## Finding a crystal with a wanted formation energy among crystals of space group R3m

This search goes through 12 crystals of space group R3m to find one with a formation energy of -0.169 eV/atom, within 0.040 eV/atom. The formation energy is calculated with r2SCAN+D3(BJ) in VASP, one candidate at a time. The mean atomic mass of each candidate is already known, as listed in the table below.

\begin{tabular}{lr}
\hline
candidate & mean atomic mass (u) \\
\hline
Sb2Te2Se & 116 \\
Bi7As & 192 \\
WMo3Se4S4 & 76 \\
ZnIn2S4 & 60 \\
ZnGeO3 & 37 \\
In8Se7S & 94 \\
ZnHgSe2 & 106 \\
Pt8TeSe7 & 140 \\
TaSeS & 97 \\
AlBiSb2Te6 & 125 \\
Al2SeS & 41 \\
Sc4SbAs3Te4Se8 & 83 \\
\hline
\end{tabular}

Here a trend helps: among crystals of space group R3m, a higher mean atomic mass mostly goes with a higher formation energy, according to earlier results. This guides which candidate to try next. As a first try, ZnIn2S4 gives -0.814 eV/atom. That falls short, so the next candidate is Sb2Te2Se, with a higher mean atomic mass of 116 u. Its result is -0.166 eV/atom. This crystal matches the target, which ends the search after two runs.